## On the choice of biaxial strain in the (001) plane for a given in-plane stress of Cs2SnCl6 (Fm-3m)

Calculations with PBEsol, performed in VASP, are used to determine the biaxial strain in the (001) plane at which the in-plane stress of Cs2SnCl6 (Fm-3m) equals -0.11 GPa to within 0.02 GPa. Within this study, a crystal can be evaluated at -1, -0.5, +0.5 and +1 % only.

The initial setting is +1 %. This gives 0.17 GPa. So far the value is too high. It is known that more stretching needs more tensile stress. The search therefore moves to +0.5 %, and the result is 0.09 GPa. The direction of the last step was correct, but its size was insufficient. At -1 %, further along, the result is -0.20 GPa. A straight line through the last two results reaches the target at about -0.53 %. The nearest available setting, -0.5 %, gives -0.10 GPa. The target of -0.11 GPa is thereby met within the tolerance, and the search stops here.